## Which of the crystals of two elements has the wanted effective electron mass?

The task is to find, among 9 crystals of two elements, a crystal whose effective electron mass is 0.228 mₑ to within 0.010 mₑ. I run PBE+D3 calculations in GPAW for one candidate after another. The geometries were fixed in advance by a relaxation with PBEsol, and these calculations used them as they were. The table shows the band gap of the candidates, taken from earlier calculations.

| candidate | structure | band gap (eV) |
|---|---|---|
| BeS2 | Cccm | 1.10 |
| Sn3N4 | P31c | 0.34 |
| BeTe | zinc blende | 3.01 |
| CdS | wurtzite | 1.22 |
| CdTe | wurtzite | 0.81 |
| SnO2 | I4_1/amd | 1.38 |
| Si3N4 | P31c | 4.71 |
| MgTe2 | Pa-3 | 1.04 |
| Ge3N4 | P31c | 2.24 |

Among crystals of two elements, a larger band gap mostly goes with a larger effective electron mass, as earlier results show. This tells me which candidate to try.

My first calculation is for Sn3N4, and it gives 0.099 mₑ. Too low, so the next candidate should have a larger band gap. I pick SnO2, with 1.38 eV, which gives 0.222 mₑ. That matches the target of 0.228 mₑ, and I stop after two runs.